### Dependence of the density of Ge2N2O (Cmc2_1) on the share of Ge replaced by Si

The aim is to find the share of Ge replaced by Si at which the density of Ge2N2O (Cmc2_1) reaches 2.788 g/cm³, within 0.090 g/cm³. Calculations with r2SCAN in GPAW are used to answer this. Calculations are available only at the settings 0, 25, 50, 75 and 100 %.

At 75 %, the first calculation yields 3.284 g/cm³.

The first result exceeds the target. To learn which way the value changes, a second run is made at 100 %, and it yields 2.784 g/cm³.

That result is within the tolerance, and the search is complete after two runs.

Exactly 2.788 g/cm³ would correspond, by interpolation between the runs, to about 99.8 %.